At which thickness of a film with (11-20) faces does the electron affinity of Al2AsP (R3m) reach 4.40 eV, within 0.03 eV? Calculations with HSE06 in VASP 6.6.1 answer this. The crystal structures were relaxed beforehand with PBEsol. Only 5.9, 9.9, 13.8 and 17.7 Å are possible as settings for the runs.

A first run at 9.9 Å gives 4.47 eV. The value is too high. With only one run the direction is unknown, so the next run is at 17.7 Å. It gives 4.28 eV. Since the target falls between the values at 9.9 Å and 17.7 Å, the next setting is 13.8 Å. It gives 4.39 eV. This is within the tolerance. The search is complete.